# Finding the strain along [0001] under uniaxial stress at which Si3Ge (P3m1) reaches a target minimum direct gap

This section seeks the strain along [0001] under uniaxial stress that brings the minimum direct gap of Si3Ge (P3m1) to 1.27 eV, within 0.01 eV. The calculations are done with HSE06@PBE in GPAW. All calculations start from structures relaxed earlier with r2SCAN. Only the settings -1.5, -1, -0.5 and 0 % were available for the runs.

The first run, at 0 %, gives 1.32 eV. A value that is too high at an end of the range leaves just one direction to go. So the search moves to -1 %. This run gives 1.23 eV. From a straight line through the last two points, about -0.56 % should reach the target. Running at the nearest setting, -0.5 %, gives 1.27 eV. The tolerance is satisfied at this point, which concludes the search.

For reference, every run discussed in this section is collected in the following table in chronological order.

| strain (%) | minimum direct gap (eV) |
|---|---|
| 0 | 1.32 |
| -1 | 1.23 |
| -0.5 | 1.27 |